# Lattice parameter a of W4Te3S5 (Pm) as a function of pressure

The question is at which pressure the lattice parameter a of W4Te3S5 (Pm) comes to 5.6087 Å to within 0.0030 Å. It is answered by calculations with PBE+D3(BJ) in VASP 6.6.1. Calculations can be carried out at the following settings only: 0, 1, 2, 3 and 4 GPa.

The first run is made at 0 GPa and gives 5.6538 Å. At this stage the result is too high, and pressure usually shortens the lattice parameters. Setting 1 GPa is therefore run next. It gives 5.6355 Å. Drawing a straight line through the two latest results puts the target near 2.5 GPa, so the next run is at 2 GPa. It gives 5.6179 Å. Right direction, insufficient step. Next run at 3 GPa: 5.6011 Å. No setting meets the tolerance. The target of 5.6087 Å lies between the results for the neighbouring settings 2 GPa and 3 GPa, but neither result is close enough. The nearer is 3 GPa, with 5.6011 Å. A straight line between the two results reaches the target at about 2.5 GPa.